## Finding the biaxial strain in the (010) plane that gives ScAlN2 (C2/m) its desired volume per atom

At which biaxial strain in the (010) plane does the volume per atom of ScAlN2 (C2/m) reach 9.62 Å³, within 0.02 Å³? Calculations with LDA in SIESTA are used to answer this question. Calculations are available only at the following settings: -1.6, -0.8, 0, +0.8 and +1.6 %.

A first calculation at −1.6 % yields 9.39 Å³.

It is well established that stretching a crystal usually gives it more volume. As the current result was too low, the setting 0 % was the sensible next choice, and it returned 9.62 Å³. This meets the target within the tolerance, and two runs were needed in all.